Finding the biaxial strain in the (10-10) plane that gives GaSb (wurtzite) the wanted maximum zone-centre phonon frequency without LO shift

The question here is at which biaxial strain in the (10-10) plane the maximum zone-centre phonon frequency without LO shift of GaSb (wurtzite) reaches 231.0 cm⁻¹, within 0.7 cm⁻¹. Calculations with PBEsol in VASP 6.6.1 are used to answer it. Runs are possible at -2, -1, 0, +1 and +2 % and at no other setting.

At 0 %, the first calculation gives 221.9 cm⁻¹.
The result is too low. To see which way to move, a second run is made at −2 %, giving 231.2 cm⁻¹.
This meets the tolerance, and no further runs are needed.